Out of 11 crystals of space group P3m1, we look for one with a mean nearest-neighbour distance of 1.9855 Å, within 0.0200 Å, and compute the mean nearest-neighbour distance one candidate at a time with PBEsol in VASP. Here is the mean atomic mass for all the candidates, known before we begin:

| candidate | mean atomic mass (u) |
|---|---|
| Ga2InSb2P | 88.13 |
| HfHgCO | 101.77 |
| Mn3HgTe2S2 | 85.59 |
| In4AsP3 | 78.39 |
| Nb3RuN4 | 54.48 |
| TiTaWC3 | 74.78 |
| Co2NiCu2 | 60.73 |
| Si2Sn3Pb3 | 129.24 |
| ScGaBN3 | 27.92 |
| AlCuTe2 | 86.43 |
| GaIn5As6 | 91.11 |

We lean on a trend from earlier results. In crystals of space group P3m1, the ones with a higher mean atomic mass mostly show a larger mean nearest-neighbour distance, and that tells us where to look.

We start with Mn3HgTe2S2, and its mean nearest-neighbour distance comes out at 2.4985 Å. That is too high, so we pick a crystal with a lower mean atomic mass: ScGaBN3, at 27.92 u, which gives 1.7798 Å. A straight line through the last two results aims at a mean atomic mass near 44.43 u. So we run Nb3RuN4, whose mean atomic mass of 54.48 u is the closest left, and get 2.1304 Å. The target is 1.9855 Å, and the results plus the guiding rule place the wanted mean atomic mass somewhere between 27.92 u and 54.48 u. When we check the candidates we have not run yet, none of them has a mean atomic mass in that band. The search therefore ends here, with Nb3RuN4 closest at 2.1304 Å.